This search goes through 8 films that contain indium to find one with a surface energy of 0.29 J/m², within 0.05 J/m². The surface energy is calculated with PBE in VASP, one candidate at a time.

From earlier calculations we already know the mean nearest-neighbour distance of each candidate. The table lists them.

```
candidate       crystal structure    film  mean nearest-neighbour distance (Å)
AgInTe2(100)              P-42_1m   3.7 Å                                 2.73
KInS2(11-20)                 R-3m   3.9 Å                                 2.69
AlInPt(110)          half-Heusler  11.0 Å                                 2.63
GaInN2(110)                 I-42d   5.1 Å                                 1.95
GaIn2As2N(100)              I-4m2   8.0 Å                                 2.33
In5AsP4(100)                 Imm2   6.4 Å                                 2.57
In2SbAs(11-20)               P3m1   4.5 Å                                 2.68
Sc3InN4(010)               P2_1/m   6.5 Å                                 2.10
```

Here a trend helps: among films that contain indium, a larger mean nearest-neighbour distance mostly goes with a lower surface energy, according to earlier results. This guides which candidate to try next. Starting with KInS2(11-20), the calculation yields 0.12 J/m². Because the result is too low, we choose AlInPt(110), whose mean nearest-neighbour distance of 2.63 Å is smaller. Its result is 0.90 J/m². Next, we draw a straight line through the last two results. It meets the target near a mean nearest-neighbour distance of 2.68 Å, so we take In2SbAs(11-20), the closest remaining candidate at 2.68 Å, and get 0.27 J/m². That value is close enough to the target of 0.29 J/m², and this crystal is the one the search was after. It took three runs.